The aim is to find the share of Si replaced by Ti at which the lattice parameter c of SiO2 (I-42d) reaches 8.0583 Å, within 0.0500 Å. Calculations with PBEsol in VASP are used to answer this. Calculations are available only at the settings 0, 25, 50, 75 and 100 %.

A first calculation at 100 % gives a value of 8.3439 Å. First run: extreme setting, value too high. Only the settings on one side remain, so 75 % comes next. Result: 8.1486 Å. Since the previous step was in the right direction but too short, the search goes further, to 50 %, where the result is 7.9077 Å. The search ends without a suitable setting. The target of 8.0583 Å falls between the results for the neighbouring settings 50 % and 75 %, yet both lie outside the tolerance. The nearest result is that of 75 %, at 8.1486 Å, and linear interpolation places the target at about 66 %.